## Matching a required volume per atom within a set of crystals that contain mercury

The aim is to identify, among 15 crystals that contain mercury, a crystal whose volume per atom is 35.32 Å³ to within 0.50 Å³. Candidates are calculated one after another with PET-MAD-S 1.6 using UPET 0.3.1.

The mean atomic mass, known for all candidates, is given in the table below.

| candidate | structure | mean atomic mass (u) |
|---|---|---|
| HgCdTe2 | Pmn2_1 | 142.1 |
| GaHg | P2_13 | 135.2 |
| Mg2CdHg2Te5 | I-4m2 | 120.0 |
| Ag2HgSnTe2S2 | Fmm2 | 106.8 |
| HgSnPb2Te4 | P4/mmm | 155.5 |
| LaAlHg2 | Heusler | 141.8 |
| Cd2Hg5Se7 | R3m | 127.2 |
| HgSe2 | Pa-3 | 119.5 |
| Cs2CdHgH6 | Fm-3m | 58.5 |
| CaLa4HgSe8 | I-4 | 102.0 |
| Zn2Cd3HgTe6 | P1 | 119.5 |
| Mg3Zn3CdHg5S12 | P31m | 73.7 |
| Zn2HgSeS2 | Imm2 | 79.1 |
| ZnCdHg4Te4S2 | P3m1 | 129.6 |
| ZnHg3Se2S2 | I4/mmm | 111.2 |

Among crystals that contain mercury, a higher mean atomic mass has mostly gone with a larger volume per atom in earlier results, and the search uses this as a guide.

CaLa4HgSe8 is taken first. Its volume per atom comes out as 26.73 Å³.

This result is too low. A crystal with a higher mean atomic mass is therefore next. This is HgCdTe2, with a mean atomic mass of 142.1 u. It gives 35.40 Å³.

This crystal is the one that was sought, and the search ends here.